Sought: a crystal among 12 crystals that contain sulfur with a minimum direct gap of 0.48 eV, to within 0.08 eV. Calculations use PBE in SIESTA 5.4.2, one candidate after another. The structures used here had earlier been relaxed with r2SCAN.

The mean atomic mass of each candidate is already known:

| candidate | mean atomic mass (u) |
|---|---|
| BaPdS2 (Imma) | 76.97 |
| Zn5TeSe2S2 (Imm2) | 67.66 |
| BaTeS2 (P-42_1m) | 82.26 |
| Zr2BiAs3S12 (Pm) | 55.61 |
| AlGaS3 (Cc) | 38.58 |
| Pb6SeS5 (C2/m) | 123.54 |
| BaFe2S4 (I4/m) | 53.89 |
| Ge8Te3Se2S3 (C2/m) | 76.12 |
| Zn4CdS5 (P3m1) | 53.42 |
| AlAgS2 (I-42d) | 49.74 |
| SnPb4Te2S3 (I4mm) | 129.89 |
| Hf2Sn2SeS7 (Cm) | 74.82 |

Earlier results for crystals that contain sulfur link mean atomic mass and minimum direct gap: where the mean atomic mass is higher, the minimum direct gap is mostly smaller. This rule guides the search.

AlAgS2 comes first. Its minimum direct gap is 2.22 eV. That is too high, so a crystal with a higher mean atomic mass comes next: Pb6SeS5, with 123.54 u. It gives 0.47 eV. Its result matches the target of 0.48 eV within the tolerance, and the search stops after two runs.